# Finding the pressure that gives Co2PtMo (I4/mmm) a chosen lattice parameter a

At what pressure does the lattice parameter a of Co2PtMo (I4/mmm) come to 4.271 Å, within 0.002 Å? I answered this with PET-OMat-S calculations in UPET 0.3.1. It should be said that runs could only be carried out at 0, 2.5, 5, 7.5 and 10 GPa, and no intermediate settings were considered.

At 0 GPa, the first calculation gives 4.300 Å.

It is known that pressure usually shortens the lattice parameters. As the result up to this point was too high, this pointed towards 2.5 GPa, which gave 4.287 Å.

The last two runs, joined by a straight line, point to about 5.6 GPa. At 5 GPa, the closest setting to that, the value is 4.275 Å.

The last step went the right way but not far enough, so the next run was further on, at 7.5 GPa. It gives 4.264 Å.

None of the available settings met the tolerance. The target, 4.271 Å, lies between the results for 5 GPa and 7.5 GPa, two neighbouring settings, and 5 GPa comes closest with 4.275 Å. Drawing a straight line between the two results gives an estimate of about 5.9 GPa for the target.